To find the thickness of a film with (100) faces that gives Ti2N (rutile) a surface energy of 2.789 J/m² (within 0.004 J/m²), we ran a series of PBE calculations in Quantum ESPRESSO 7.5. For this question, the choice is limited to 5, 7.4, 9.9 and 12.4 Å, since those are the only settings at which runs are possible.

The first run, at 5 Å, gives 2.630 J/m². Starting from an extreme setting, the first result was too low. Settings on that side are exhausted by definition, so we move inward to 9.9 Å. The result there is 2.775 J/m². We moved toward the target but did not reach it, so we continue to 12.4 Å. The result is 2.786 J/m². That meets the target within the tolerance, which ends the search after three runs.